One by one, 11 crystals that contain zirconium can be calculated with GFN1-xTB in tblite. The question is which of them has a band gap of 1.875 eV, within 0.050 eV.

We already have the mean atomic mass of each crystal, as listed here.

| candidate | mean atomic mass (u) |
|---|---|
| Zr4CuAuSe8 (F-43m) | 89.8 |
| ZrWSe5 (I4mm) | 95.7 |
| Zr3HfSe7S (C2) | 86.4 |
| ZrWSe3S (P3m1) | 90.7 |
| ZrSi5C6 (R3) | 25.3 |
| ZrHfTi2Se8 (C222) | 83.1 |
| ZrSi5N8 (I-4) | 24.6 |
| ZrSi8SnC10 (R3m) | 27.7 |
| ZrSi5N8 (R-3m) | 24.6 |
| ZrSi2N4 (I-42d) | 29.1 |
| ZrSi4Ge2C3 (P3m1) | 38.5 |

Within crystals that contain zirconium, earlier results link a higher mean atomic mass to a smaller band gap in most cases. That link steers the choice. First up is ZrSi2N4, which gives 1.213 eV. The value is below the target, so the next choice is ZrSi5N8 (I-4), with a lower mean atomic mass of 24.6 u, and it gives 1.845 eV. This crystal meets the target, and the search stops here.